A Young's modulus of 101.0 GPa, within 3.0 GPa, is sought among 9 crystals that contain phosphorus. For this purpose, the candidates are calculated individually with UPET at the PET-MAD-S 1.6 level. The candidates are listed below together with their volume per atom, taken from earlier calculations.

| candidate | volume per atom (Å³) |
|---|---|
| K4BeAsP (R3m) | 32.89 |
| AlGa2SbP2 (I-4m2) | 23.00 |
| Zn2GaPN4 (I-4) | 10.59 |
| Ga5Sb3P2 (R3m) | 25.34 |
| In5As2P2N (R3m) | 24.52 |
| Ge3Sn3P2N6 (P-6) | 17.34 |
| InP (wurtzite) | 25.72 |
| Mg2PCl (P3m1) | 21.48 |
| Cu2PBr (R3m) | 19.52 |

The choice of the next candidate was guided by earlier results for crystals that contain phosphorus, according to which the Young's modulus mostly falls as the volume per atom rises. The calculation for InP, chosen as the first candidate, gives 77.5 GPa. This result is too low, so a crystal with a smaller volume per atom is taken next: AlGa2SbP2, with a volume per atom of 23.00 Å³. It gives 102.5 GPa. This is within the tolerance of the target, 101.0 GPa, and this crystal is therefore identified as the one sought. The search ended after two runs.